Crystals of space group P3m1: matching a target maximum zone-centre phonon frequency without LO shift

The task is to find which of 10 crystals of space group P3m1 has a maximum zone-centre phonon frequency without LO shift of 492.77 cm⁻¹, within 8.00 cm⁻¹. The maximum zone-centre phonon frequency without LO shift is calculated for one candidate at a time, with r2SCAN in VASP. The volume per atom of every candidate is known from earlier calculations. It is listed below.

```
candidate   volume per atom (Å³)
BeCd3TeSe3                  27.3
Ga2InSbP2                   24.8
AlInAs2                     25.5
Cd3HgTeSe3                  30.6
Al2GaP3                     20.4
In2PN                       20.4
SiGe3                       22.1
CdHgS2                      25.8
Cd2SeS                      27.2
AlInSbN                     21.6
```

The candidates are crystals of space group P3m1. For such crystals of space group P3m1, earlier results link a larger volume per atom with a lower maximum zone-centre phonon frequency without LO shift in most cases. The choice relies on this link. The first candidate is CdHgS2. Its maximum zone-centre phonon frequency without LO shift comes out at 290.25 cm⁻¹. That is too low. The next candidate has a smaller volume per atom. It is In2PN, with a volume per atom of 20.4 Å³. It gives 495.93 cm⁻¹. That is the crystal looked for. No further candidates are needed.